We have 16 crystals of space group Cm that contain tellurium, and we want the one whose band gap comes to 0.42 eV, give or take 0.03 eV. Each candidate gets its own PBE calculation in GPAW 26.7.0. These calculations use structures that were relaxed with a different method, PBEsol. To guide the choice we have the mean atomic mass for all candidates, as listed here.

| candidate | mean atomic mass (u) |
|---|---|
| Cd6Te4SeS | 108.0 |
| Ge2BiSbTe5 | 123.8 |
| Cd6Te2SeS3 | 92.1 |
| Cd5HgTe5S | 119.4 |
| Zn2Cd3Te2S3 | 81.9 |
| ZnHg3Te4 | 147.2 |
| Mg5HgTe3Se2S | 74.6 |
| ScGe2SbTe5 | 105.6 |
| Ge3SnTe2Se2 | 93.7 |
| Ge2Sb2Te5 | 114.1 |
| Cd6Te3SeS2 | 100.0 |
| CdNiTe2 | 106.6 |
| MgZnPb3Te5 | 134.9 |
| Zn3Sn2Te4Se | 102.3 |
| CdHg3Te4 | 153.1 |
| PtSnTe2S2 | 105.5 |

To choose the next candidate, we lean on earlier results for crystals of space group Cm that contain tellurium, which show that those with a higher mean atomic mass mostly have a smaller band gap. The first candidate is CdHg3Te4, which gives 0.00 eV. As the result falls short of the target, MgZnPb3Te5, with a lower mean atomic mass of 134.9 u, is calculated next and gives 0.44 eV. That settles it: this is the crystal we were looking for, found after two runs.